To determine which of 9 crystals that contain indium has an elastic constant C11 of 182.2 GPa (tolerance 9.0 GPa), successive AM05 calculations were performed in VASP 6.6.1, one candidate at a time. Values of volume per atom for each candidate, taken from earlier calculations, are listed below.

| candidate | structure | volume per atom (Å³) |
|---|---|---|
| InGe | zinc blende | 28.95 |
| InIr3 | Cu3Au type | 15.18 |
| In2Pt | antifluorite | 21.53 |
| InAu2 | I4/mmm | 18.69 |
| In4Sb3P | P-43m | 32.42 |
| InN | rock salt | 12.54 |
| ScIn3 | Cu3Au type | 22.14 |
| InN | zinc blende | 15.54 |
| In2Pd | P4/mmm | 20.80 |

Earlier data for crystals that contain indium suggest that the volume per atom and the elastic constant C11 vary in opposite directions: where the volume per atom is larger, the elastic constant C11 is mostly lower. The choice of candidates followed this pattern.

The initial candidate was InAu2, whose elastic constant C11 came out at 110.8 GPa. With the result below the target, the search moved to InIr3, whose volume per atom is smaller at 15.18 Å³, and obtained 356.1 GPa. A straight line through the last two results places the target at a volume per atom of about 17.67 Å³. Of the remaining candidates, InN (zinc blende) (15.54 Å³) comes closest, and it gave 171.1 GPa. The search was therefore concluded without a match. The results, taken together with the guiding rule, place the volume per atom of the sought crystal between 15.18 Å³ and 15.54 Å³, whereas no remaining candidate lies in that interval. Of the crystals examined, InN (zinc blende) came nearest, with 171.1 GPa.